HfNiSi2 (Pmma): pressure required for a given volume per atom

Objective: a volume per atom of 14.0 Å³ ± 0.1 Å³ for HfNiSi2 (Pmma), reached by adjusting the pressure. Method: PBE, run in VASP 6.6.1. Only 0, 3, 6 and 12 GPa are available as settings for the runs.

The initial calculation is made at 0 GPa and returns 15.2 Å³. Status: the value is too high. It is known that pressure lowers the volume per atom. Setting 6 GPa lies on the side this indicates, and its result is 14.5 Å³.

A straight line through the last two runs reaches the target at about 10.3 GPa. The nearest available setting, 12 GPa, gives 14.0 Å³. That meets the target of 14.0 Å³ within the set tolerance, so no further runs are needed.